We determine the biaxial strain in the (001) plane at which the strain normal to the plane of SiSe2 (Ibam) reaches −0.102 % to within 0.010 %, using rev-vdW-DF2 calculations performed with VASP. Runs could be performed exclusively at -3, -1.5, +1.5 and +3 %, and no intermediate settings were considered.

At −1.5 %, the first result is 0.087 %. The value obtained so far is too high. Since a crystal that is stretched in a plane usually gets thinner across it, the next run used +3 %, which gave −0.101 %. The target is thus met at +3 %, where the value is −0.101 %. In total, two runs were needed.